# A crystal with the wanted surface energy among films with (110) faces

Which of these 11 films with (110) faces has a surface energy of 2.228 J/m², within 0.070 J/m²? I calculated the surface energy one candidate at a time with LDA in VASP. We already have the mean nearest-neighbour distance for all candidates from earlier calculations:

| candidate | crystal structure | film | mean nearest-neighbour distance (Å) |
|---|---|---|---|
| CoCuAg(110) | I4mm | 9.2 Å | 2.436 |
| LaMgSi(110) | I4_1md | 6.1 Å | 2.736 |
| W3Si4Ge2(110) | C2/m | 7.6 Å | 2.522 |
| ScInN2(110) | P4/mmm | 6.8 Å | 2.211 |
| HfSiO4(110) | I4_1/amd | 9.2 Å | 1.708 |
| SrSi2(110) | I4_1/amd | 4.6 Å | 2.579 |
| BN(110) | zinc blende | 5.1 Å | 1.473 |
| InIrBi(110) | half-Heusler | 6.8 Å | 2.719 |
| AlNi(110) | CsCl type | 8.0 Å | 2.406 |
| MgO(110) | zinc blende | 8.0 Å | 1.909 |
| GaSb(110) | zinc blende | 6.5 Å | 2.623 |

Guide for the choice: in earlier results for films with (110) faces, those with a larger mean nearest-neighbour distance mostly have a lower surface energy.

1. I started with BN(110), which gives a surface energy of 3.382 J/m².
2. Too high. Going to a larger mean nearest-neighbour distance, I picked ScInN2(110) (2.211 Å), which gives 1.189 J/m².
3. A straight line through the last two results puts the target at a mean nearest-neighbour distance of about 1.861 Å. Among the remaining candidates, MgO(110) comes nearest, at 1.909 Å. It gives 1.599 J/m².
4. Too low. Going to a smaller mean nearest-neighbour distance, I picked HfSiO4(110) (1.708 Å), which gives 1.638 J/m².

Nothing found after four runs. The goal was 2.228 J/m², and the results point to a mean nearest-neighbour distance somewhere between 1.473 Å and 1.708 Å. No candidate left to try sits in that range. The nearest value came from HfSiO4(110), with 1.638 J/m².